The aim is to find the biaxial strain in the (001) plane at which the density of TaNbAl6 (P4/mmm) reaches 5.841 g/cm³, within 0.009 g/cm³, using MACE-MPA-0 calculations in MACE. At present, the calculations can be carried out at -1, -0.5, 0, +0.5 and +1 % only.

At 0 %, the first result is 5.888 g/cm³. At present the value is too high. Physics tells us that stretching a crystal usually lowers its density, so +0.5 % comes next. Its result is 5.842 g/cm³. This lies within the tolerance, so the search ends here.